**Crystals of space group P-4m2 that contain carbon: selection of a crystal with a given elastic constant C11**

The aim is to identify which of 10 crystals of space group P-4m2 that contain carbon has an elastic constant C11 of 204.16 GPa, within 20.00 GPa. The elastic constant C11 is calculated for one candidate at a time with PET-OMat-S in UPET.

Earlier calculations provide the volume per atom for every candidate, as shown below.

| candidate | volume per atom (Å³) |
|---|---|
| PbC3 | 12.09 |
| Sc2Co3Ru3C2 | 12.40 |
| Sc2Cu3Ru3C2 | 13.09 |
| Si3C | 14.89 |
| NbSiC2 | 12.49 |
| SiC3 | 8.10 |
| GeC3 | 8.73 |
| SnC3 | 10.39 |
| Pb3C | 28.59 |
| GeSn2C | 22.64 |

Among crystals of space group P-4m2 that contain carbon, a larger volume per atom has mostly been found together with a lower elastic constant C11 in earlier results, and the search is guided accordingly.

Starting with GeSn2C, a value of 104.01 GPa was obtained. Being below the target, the result points to a smaller volume per atom. For Sc2Cu3Ru3C2 (volume per atom 13.09 Å³), the calculation gave 318.16 GPa. As the last result is too high, Si3C, with a larger volume per atom (14.89 Å³), was calculated next and gave 202.28 GPa. The target of 204.16 GPa is thereby met within the tolerance, and this crystal is identified as the one sought.